The volume per atom of crystals that contain strontium: finding a suitable crystal

Our task is to find, among 9 crystals that contain strontium, a crystal whose volume per atom equals 23.3 Å³ within 0.4 Å³. Calculations with PET-MAD-S 1.6 in UPET are carried out for one candidate at a time.

For all candidates, the mean atomic mass is known in advance. The values are as follows.

| candidate | structure | mean atomic mass (u) |
|---|---|---|
| BaSrHf2O6 | Fm-3m | 67.8 |
| Sr4ScNbSe8 | C2/m | 80.0 |
| Sr2Al3Ge3PbH3 | R3 | 57.0 |
| SrHfCu2Sb4 | P4mm | 110.0 |
| Sr2Cu2SiGe | Pmm2 | 67.2 |
| Sr2CaF6 | Immm | 36.6 |
| Sr2HfTiO6 | Pmm2 | 49.8 |
| SrTaNO2 | Pmc2_1 | 62.9 |
| Sr4VAlO8 | C2/m | 39.7 |

The choice is guided by a tendency seen in earlier results for crystals that contain strontium: a higher mean atomic mass mostly goes with a larger volume per atom.

For Sr2HfTiO6, the first candidate, the volume per atom is found to be 13.1 Å³. Since the value is too low, the next candidate should have a higher mean atomic mass. We choose SrHfCu2Sb4 (110.0 u), which gives 23.0 Å³. The result matches the target of 23.3 Å³ within the tolerance, so this is the crystal we were looking for.